**Search over strain along [100] under uniaxial stress for a target uniaxial stress of Ni2AuSn (Cmcm)**

For Ni2AuSn (Cmcm), I searched for the strain along [100] under uniaxial stress that brings the uniaxial stress to 0.536 GPa ± 0.070 GPa. All runs used PET-MAD-S 1.6 in UPET 0.3.1. Calculations can be carried out at -2.4, -1.2, +1.2 and +2.4 % and at no other setting.

At −1.2 %, the first result was −0.387 GPa.

The value so far is too low. Since more stretching needs more tensile stress, I moved to +2.4 %, which gave 0.495 GPa. The result lies within the tolerance of the target, so no further runs are needed.